Finding a wanted bulk modulus among crystals that contain indium

In this section I look among 12 crystals that contain indium for one whose bulk modulus is 159.8 GPa, to within 1.0 GPa. Each candidate was calculated in turn with PBE+D3(BJ), using CP2K. The table below gives the mean nearest-neighbour distance for each candidate, as obtained in earlier calculations.

| candidate | structure | mean nearest-neighbour distance (Å) |
|---|---|---|
| In2SbAs | P-4m2 | 2.72 |
| AlInSbAs | Pmm2 | 2.59 |
| InTe | R3m | 2.83 |
| InAlN2 | P-4m2 | 1.98 |
| In2AsP | P-4m2 | 2.59 |
| In2SeS | R3m | 2.60 |
| GaInSb2 | P3m1 | 2.72 |
| In4SbAsP2 | P-42m | 2.63 |
| GaInSbAs | R3m | 2.62 |
| LiInTe2 | I-42d | 2.72 |
| GaInSb2 | I-42d | 2.71 |
| In2SeS | P-6m2 | 2.61 |

Earlier results for crystals that contain indium show that those with a larger mean nearest-neighbour distance mostly have a lower bulk modulus. I use this to guide the choice of the next candidate.

I began with In2SeS (R3m), for which the bulk modulus comes out as 29.9 GPa.

The result is below the target. Moving to a smaller mean nearest-neighbour distance, I took AlInSbAs, at 2.59 Å, which gives 54.1 GPa.

Since the value falls short of the target, the next candidate should have a smaller mean nearest-neighbour distance. I chose InAlN2 (1.98 Å) and obtained 159.6 GPa.

This crystal is the one sought, and three runs were enough to find it.